This memo describes a search among 11 crystals that contain phosphorus for one with a minimum direct gap of 1.23 eV, within 0.03 eV. Candidates are calculated one by one with PBEsol in FLEUR. All crystal structures had been relaxed with r2SCAN before the present calculations were made. The mean atomic masses of the candidates are known beforehand and are tabulated below.

<table>
<tr><th>candidate</th><th>mean atomic mass (u)</th></tr>
<tr><td>InP (P4_2/mnm)</td><td>72.90</td></tr>
<tr><td>AlGa4InP6 (P3m1)</td><td>50.54</td></tr>
<tr><td>ZnAlPS (R3m)</td><td>38.85</td></tr>
<tr><td>HfRhP (half-Heusler)</td><td>104.12</td></tr>
<tr><td>AlGa2AsP2 (I-4m2)</td><td>50.55</td></tr>
<tr><td>Cs2Mg2SbP (P4mm)</td><td>77.86</td></tr>
<tr><td>In3AsP2 (I-4m2)</td><td>80.22</td></tr>
<tr><td>GaP (wurtzite)</td><td>50.35</td></tr>
<tr><td>AlIn3AsP3 (P3m1)</td><td>67.41</td></tr>
<tr><td>AlGa2As2P (P3m1)</td><td>57.87</td></tr>
<tr><td>Ga2AsP (R3m)</td><td>61.34</td></tr>
</table>

The selection relies on a trend seen in earlier results for crystals that contain phosphorus: those with a higher mean atomic mass mostly have a smaller minimum direct gap. Starting with ZnAlPS, the calculation yields a minimum direct gap of 1.98 eV. Since the result exceeds the target, the next candidate should have a higher mean atomic mass. This is AlIn3AsP3 (67.41 u), which gives 0.52 eV. From a straight line through the previous two results, the target should lie at a mean atomic mass of about 53.52 u. The nearest remaining crystal, AlGa2AsP2 at 50.55 u, gives 1.35 eV. To lower the result, the next crystal has a higher mean atomic mass: AlGa2As2P, at 57.87 u. Its calculation gives 1.00 eV. The search is closed without a match. Based on the results obtained and the rule used to guide the search, the desired crystal should have a mean atomic mass between 50.55 u and 57.87 u, but none of the remaining candidates falls in that range. The closest result was that of AlGa2AsP2, at 1.35 eV.